## Matching a desired Debye temperature within a set of crystals that contain titanium

The question here is which of 15 crystals that contain titanium has a Debye temperature of 330.14 K, within 20.00 K. The Debye temperature is calculated one candidate at a time with MACE-MPA-0 in MACE.

The following table lists the candidates together with their known mean atomic mass.

| candidate | structure | mean atomic mass (u) |
|---|---|---|
| NdTiSO2 | P4/mmm | 51.23 |
| CaTiTeO2 | P3m1 | 49.51 |
| TiWSi2 | P-6m2 | 71.97 |
| TiAl2PbO6 | P4/mmm | 40.50 |
| Hf2TiO6 | Immm | 55.65 |
| TiMo3 | R-3m | 83.93 |
| Ti2Mo5 | C2/m | 82.21 |
| TiNiPt2Si4 | Pm | 76.13 |
| TiTaAl2 | Pmmm | 70.70 |
| Sc2TiGeO7 | Cm | 29.31 |
| Ti2Co3Si3Ge | Amm2 | 47.71 |
| Ti2NbCN2 | P3m1 | 38.11 |
| Zr2TiNbO8 | Pmmm | 37.60 |
| Ti3NiPt2Ge3 | I-4m2 | 90.04 |
| Ti3CN2 | P2_1/m | 30.60 |

In earlier results for crystals that contain titanium, crystals with a higher mean atomic mass were mostly found to have a lower Debye temperature. This is taken into account when selecting the next candidate. The first candidate is Zr2TiNbO8, and its Debye temperature comes out as 587.73 K. Since the value is too high, the next candidate is TiTaAl2, with a higher mean atomic mass of 70.70 u. Its result is 406.00 K. Following a straight line through the last two results, the target should lie near a mean atomic mass of 84.52 u. The closest remaining candidate, TiMo3 at 83.93 u, gives 414.31 K. This does not follow the rule of thumb: TiMo3 takes the result away from the target. Other factors besides the mean atomic mass play a part, and the search goes on. To bring the value down, we go to a higher mean atomic mass. The candidate Ti3NiPt2Ge3, at 90.04 u, gives 321.46 K. It matches the target of 330.14 K within the tolerance, and the search stops after four runs.